Calculations with PBE in VASP serve to determine the share of C replaced by Si at which C (single layer) reaches a mean nearest-neighbour distance of 1.8731 Å, within 0.0400 Å. The accessible settings are limited to 0, 37.5, 62.5, 87.5 and 100 %, and no intermediate values can be run.

The first run, at 0 %, gives 1.4249 Å. Because the opening run used the extreme setting and fell short of the target, the remaining options all lie on one side of it. Next in line is 62.5 %, with a result of 1.8615 Å. That result lies within the tolerance, so the search stops here after two runs.